Which of the crystals of three elements has the Young's modulus I am after

Question for this entry: which of the 14 crystals of three elements reaches a Young's modulus of 37.75 GPa (within 8.00 GPa)? Each candidate gets its own PET-OMAD-S calculation in UPET 0.3.1.

From earlier calculations I already have the volume per atom of each candidate:

```
candidate,volume per atom (Å³)
GaAgTe2 (I-42d),30.00
BaSiGe (R3m),27.50
Ca3Tl2Cd (P-3m1),27.44
Ti2CdPb (Pmmm),18.95
WSO2 (P4/mmm),16.89
Mg3VN3 (Cmcm),11.75
Ta2Al3C4 (P6_3/mmc),11.03
NaNbO3 (R-3),12.89
Na3AgBr4 (Pm-3m),24.90
Ta2AlCu (Pmmm),15.44
Al4SbAs3 (I-42m),24.34
Si7Ge3C4 (Cm),14.02
Hg5Te4S (Imm2),32.53
Ni3Pb2O2 (R-3m),15.54
```

From what I have seen before for crystals of three elements, the Young's modulus tends to fall as the volume per atom rises. I pick candidates on that basis.

The first candidate is Ni3Pb2O2, and its Young's modulus comes out as 90.53 GPa.

Too high. I moved to WSO2, whose volume per atom is larger (16.89 Å³), and got 241.96 GPa.

The rule of thumb fails for WSO2: the result moved away from the target. There is more to it than the volume per atom. To bring the value down I chose Hg5Te4S, whose volume per atom of 32.53 Å³ is larger. Its result is 34.31 GPa.

That matches 37.75 GPa within tolerance, so I have my crystal.